Screening of crystals that contain antimony for longitudinal speed of sound

The search seeks, among 12 crystals that contain antimony, one with a longitudinal speed of sound of 4.72 km/s to within 0.06 km/s, calculating each candidate in turn with PET-OMat-S in UPET 0.3.1.

Each candidate's mean atomic mass, known in advance, is given below.

\begin{tabular}{lrr}
\hline
candidate & structure & mean atomic mass (u) \\
\hline
Fe3NiSb3As5 & Pm & 80.51 \\
AlGa4Sb3P2 & R3m & 73.31 \\
V2MnCoSb2 & R3m & 76.55 \\
AlIn2Sb2P & P3m1 & 88.52 \\
VRuSb & half-Heusler & 91.26 \\
In5Sb3As2 & R3m & 108.92 \\
InAlSb2 & P-4m2 & 96.33 \\
In6Sb5N & P-4m2 & 109.31 \\
Al4Ga2Sb3As3 & Pm & 69.79 \\
AlGa3Sb2P6 & P1 & 55.46 \\
Ga4SbAs2P & Pmm2 & 72.68 \\
AlIn2Sb3 & P3m1 & 103.65 \\
\hline
\end{tabular}

Among crystals that contain antimony, a higher mean atomic mass has mostly gone with a lower longitudinal speed of sound in earlier results. The choice of candidates follows this rule.

For AlGa4Sb3P2, the first candidate, the longitudinal speed of sound comes out as 4.53 km/s.

Too low, so the search turns to a lower mean atomic mass, choosing Al4Ga2Sb3As3 (69.79 u), which gives 4.72 km/s.

The search ends here, as this crystal fulfils the requirement.